# Finding the biaxial strain in the (0001) plane that gives WTeS (P-3m1) a set minimum direct gap

Using GPAW with LDA, we change the biaxial strain in the (0001) plane for WTeS (P-3m1) until its minimum direct gap lies within 0.005 eV of 1.439 eV. Runs can be done only at -2.25, -1.5, -0.75 and 0 %.

Starting point: 0 %, giving 1.548 eV.

Since the first run, at an extreme setting, came out too high, the search can only move in one direction. -0.75 % is next and yields 1.513 eV.

A linear estimate based on the last two runs gives about -2.34 %. The closest setting available is -2.25 %, with 1.441 eV.

That meets the target 1.439 eV within the tolerance. Search complete after three runs.